## Finding the biaxial strain in the (001) plane at which HfCoNiSi2 (I-4m2) reached a chosen volume per atom

I wanted to know at which biaxial strain in the (001) plane the volume per atom of HfCoNiSi2 (I-4m2) would come to 12.932 Å³, within 0.020 Å³. This was worked out with PET-MAD-S 1.6 calculations in UPET. Calculations could be done only for the settings -2.4, -1.6, -0.8 and 0 %, and no values between or beyond these were available.

At 0 %, the first calculation gave 13.158 Å³. At this point the value was too high. From physics, stretching a crystal usually gives it more volume. Following this, -1.6 % was run next and gave 12.924 Å³. Since this lay within the tolerance, no further runs were needed, and two runs had been made in total. From an interpolation between the runs, exactly 12.932 Å³ would be reached at about -1.545 %.